The question here is at which biaxial strain in the (111) plane the volume per atom of Ru (fcc) reaches 13.28 Å³, to within 0.02 Å³. We answer it with LDA calculations in VASP 6.6.1. Only a fixed set of settings is available for the runs, namely -1, -0.5, 0, +0.5 and +1 %.

At 0 %, the starting point, the calculation yields 13.19 Å³.

The result so far is too low. Since stretching a crystal usually gives it more volume, the next setting should lie on the side that corrects this, so we ran +0.5 %, which gave 13.28 Å³.

This meets the target within the tolerance, and the search stops here. All together, two runs were made.